Finding a crystal with a given estimated Vickers hardness among crystals that contain aluminium

We look for a crystal among 10 crystals that contain aluminium whose estimated Vickers hardness is 6.6 GPa, to within 0.2 GPa. Candidates are calculated one by one with optB88-vdW in CP2K 2026.2.

Earlier calculations give the bulk modulus for every candidate, as shown in the following table.

| candidate | bulk modulus (GPa) |
|---|---|
| AlGaSbP (Pmm2) | 59.54 |
| Al3BAs2P2 (P3m1) | 81.79 |
| AlGaInSb3 (P3m1) | 41.57 |
| Al2PN (P3m1) | 110.38 |
| AlInSbAs (P3m1) | 47.83 |
| AlSb (zinc blende) | 48.45 |
| Al2Ga2Sb3P (Cmm2) | 51.95 |
| Al3As2P (I-4m2) | 72.43 |
| AlIn2Sb2P (I-4m2) | 46.24 |
| AlP (zinc blende) | 82.35 |

Among crystals that contain aluminium, a higher bulk modulus has mostly gone with a higher estimated Vickers hardness in earlier results. We use this to pick the next candidate.

The search begins with Al3BAs2P2, and the result is 7.6 GPa. Since the result exceeds the target, the next choice is Al3As2P, whose bulk modulus of 72.43 GPa is lower. It yields 6.7 GPa. The search therefore ends with this crystal.